Target: a band gap of 0.41 eV for GaB5As6 (Pmm2), within 0.01 eV. Setting: strain along [001] under uniaxial stress. Method: r2SCAN in VASP 6.6.1. Runs can be done only at -3, -2, -1 and 0 %, and at no other settings.

The search opens with a run at −1 %. The result is 0.53 eV.
That is above the target, and a single run does not show which way to move, so a second run is made at 0 %. It gives 0.58 eV.
A linear estimate from the last two runs points to about −3.4 %. The closest setting we can use is −3 %, and it gives 0.41 eV.
This result is within tolerance, and the search is done.

All of the runs above appear in the following table, in order of execution.

| strain (%) | band gap (eV) |
|---|---|
| −1 | 0.53 |
| 0 | 0.58 |
| −3 | 0.41 |